For KCaCO3F (P-6m2), the biaxial strain in the (0001) plane yielding a density of 2.53 g/cm³ to within 0.01 g/cm³ is sought. PET-OMat-S calculations with UPET 0.3.1 are used for this purpose. Runs could be performed at -3.6, -2.4, -1.2 and 0 % only.

The first run, at -1.2 %, gives 2.57 g/cm³.

0 % was tried next, because the value so far was too high and stretching a crystal usually lowers its density. It gave 2.53 g/cm³. The target of 2.53 g/cm³ is thus met within the tolerance, and no further runs were required.